This search looks for the biaxial strain in the (001) plane that brings the in-plane stress of NaCrN2 (I-42d) to -0.57 GPa, within 0.10 GPa, using SevenNet-l3i5 in SevenNet. We can run at -1.6, -0.8, +0.8 and +1.6 %, nothing in between.

At +0.8 % the result is 0.59 GPa.

More stretching needs more tensile stress. With the current value too high, that points to -0.8 %, which gives -0.57 GPa.

Target reached within the tolerance after two runs, so no further runs are needed.